Finding the share of P replaced by As that gives ThP (CsCl type) a chosen bulk modulus

The question now is at which share of P replaced by As the bulk modulus of ThP (CsCl type) reaches 101.6 GPa, to within 0.4 GPa. I answer it with r2SCAN calculations in the unnamed plane-wave code. The runs I have available cover 0, 25, 50, 75 and 100 % and nothing in between.

I begin at 0 %, which gives 109.6 GPa. My first run used a setting at one end of the range, and the value came out too high. That leaves settings on one side only, so I try 50 % next, which gives 105.3 GPa.

If the value changed linearly, the target would be reached at about 93 %. The closest available setting is 100 %. It gives 101.4 GPa. This is close enough to the target of 101.6 GPa, and the search ends after three runs.